Calculations with PBEsol in Quantum ESPRESSO were used to find at which strain along [001] under uniaxial stress the elastic constant C13 of Sc2InN3 (I4/mmm) came to 116 GPa, within 1 GPa. The settings open to the runs were limited to -2.4, -1.2, 0, +1.2 and +2.4 %.

The first run, at 0 %, gave 123 GPa. The value was above the target. With only one run the direction was unknown, so a second run followed at +2.4 %, giving 109 GPa. From the last two runs, a linear estimate placed the target near +1.2 %. The closest setting that could be used was +1.2 %, where the value was 116 GPa. The result matched the target of 116 GPa within the tolerance, and no further runs were made.

The runs described above are collected in the table below, in the order in which they were performed.

\begin{tabular}{lr}
\hline
strain (\%) & C13 (GPa) \\
\hline
0 & 123 \\
2.4 & 109 \\
1.2 & 116 \\
\hline
\end{tabular}